At which biaxial strain in the (0001) plane the mean nearest-neighbour distance of ZnSiN2 (P3m1) reaches 1.806 Å, within 0.001 Å, is determined below by a series of PET-OMAD-S calculations in UPET 0.3.1. The available runs are restricted to the settings 0, +1.2, +2.4 and +3.6 %.

Starting at 0 %, the calculation returns 1.781 Å. As the current value is too low and stretching a crystal usually moves its atoms apart, the search moves to +2.4 %. The result there is 1.797 Å. Drawing a straight line through the two most recent results gives about +3.8 % for the target. The run at +3.6 %, the nearest available setting, gives 1.806 Å. The result agrees with the target of 1.806 Å within the tolerance, so no further run is needed.